This page tracks a search for the pressure that brings the density of CrPC (R-3m) to 4.997 g/cm³ within 0.008 g/cm³, with each run done in VASP at the rev-vdW-DF2 level. Because runs can only be done at 0, 1, 2 and 3 GPa, the question has to be settled at one of these settings.

Starting from 0 GPa, the result is 4.831 g/cm³. Our current value is too low. Physics points the way here: pressure raises the density. Following that, we moved to 2 GPa and obtained 4.944 g/cm³.

Fitting a straight line through the two most recent results gives about 2.9 GPa, and the nearest setting, 3 GPa, yields 4.992 g/cm³. With 4.992 g/cm³ at 3 GPa, the target of 4.997 g/cm³ is met, and the search ends after three runs.